I looked for the strain along [100] under uniaxial stress that brings the volume per atom of Fe4Co2NiPt (Amm2) to 11.413 Å³, within 0.007 Å³, using PBEsol in VASP 6.6.1 and trying one setting after another. Runs are possible only at -3.6, -2.4, -1.2 and 0 %, so that is the set of settings to choose from.

At 0 %, the first calculation came out at 11.556 Å³. The value so far was too high, and since stretching a crystal usually gives it more volume, the next setting had to lie on the side that corrects this. I chose -1.2 %, which gave 11.512 Å³.

The last two runs, joined by a straight line, point to about -3.9 %. I ran the nearest setting available, -3.6 %, which came out at 11.415 Å³. Since this lies within the tolerance, the search was complete after three runs.